# Finding a wanted band gap among crystals that contain tin

The search covers 13 crystals that contain tin. The goal is a band gap of 1.20 eV within 0.05 eV, calculated for each candidate in turn with G0W0@PBE in VASP 6.6.1. Before these calculations, another method, rVV10, relaxed the structures.

The mean atomic mass is known for all candidates and appears in the following table.

```
candidate     structure  mean atomic mass (u)
GeSnSeS              Pm                  75.6
GeSnSe2          Pmn2_1                  87.3
SnS                Pnma                  75.4
SnO              Pmn2_1                  67.4
Ge2Sn2TeSe2S         Pm                  87.5
MgGe2SnO4          P4mm                  44.0
SnSeS              P3m1                  76.6
TiSnSe2S2          P3m1                  64.8
Ge3SnSe2S2           Pm                  69.8
TiSnPb2O6          P4mm                  67.7
Sn4TeSeS2            Pm                  93.2
GeSnSe2          P2_1/m                  87.3
Ge2SnPbSe4           Pm                  98.4
```

Past results for crystals that contain tin guide the search. In these crystals a higher mean atomic mass mostly means a smaller band gap.

GeSnSe2 (P2_1/m) comes first, with a band gap of 0.93 eV. The value is too low. Next is SnSeS, whose mean atomic mass of 76.6 u is lower, and the result is 1.18 eV. That matches the target of 1.20 eV, and the search ends after two runs.